The task is to identify which of 13 crystals of three elements has an effective electron mass within 0.020 mₑ of 0.438 mₑ, calculating the effective electron mass with r2SCAN in GPAW for one candidate at a time. The structures had been relaxed with PBEsol before these calculations.

The table below lists the minimum direct gap of every candidate, taken from earlier calculations.

| candidate | structure | minimum direct gap (eV) |
|---|---|---|
| Al4AsP3 | P-4m2 | 1.8 |
| Na2GeO3 | Cmc2_1 | 4.0 |
| InAlN2 | P3m1 | 1.4 |
| Al3GaSb4 | I-42m | 1.4 |
| Al5InP6 | P3m1 | 2.5 |
| PtSn3S8 | R-3m | 1.3 |
| CdCO3 | R-3c | 4.4 |
| SnSiO4 | Cmmm | 3.0 |
| Ga3In2N5 | C2 | 1.1 |
| Cs2HgSe2 | Pbam | 2.3 |
| YPS4 | I-4 | 2.5 |
| Li4NF | I4_1/a | 2.9 |
| MgZn3Se4 | I-42m | 2.2 |

Earlier results for crystals of three elements show that those with a larger minimum direct gap mostly have a larger effective electron mass. This guides the choice of candidates. The search begins with CdCO3, which gives 0.576 mₑ. The result exceeds the target. Moving to a smaller minimum direct gap, we take Na2GeO3 (4.0 eV), which gives 0.433 mₑ. This crystal fits the requirement within the tolerance, which completes the search after two runs.